At which biaxial strain in the (010) plane does TaNb3P4 (C2) have a density of 7.92 g/cm³? A deviation of up to 0.03 g/cm³ is accepted. The search uses PBEsol calculations run in VASP 6.6.1. The set of accessible settings is limited to -3, -1.5, 0, +1.5 and +3 %.

At +3 %, the first run gives 7.55 g/cm³. Status: the value is too low. Known relation: stretching a crystal usually lowers its density. Next setting: 0 %. Result: 7.81 g/cm³. By a straight line through the last two points, the target lies near -1.3 %. -1.5 % is the nearest setting available. It yields 7.93 g/cm³. This lies within the tolerance. The search ends after three runs.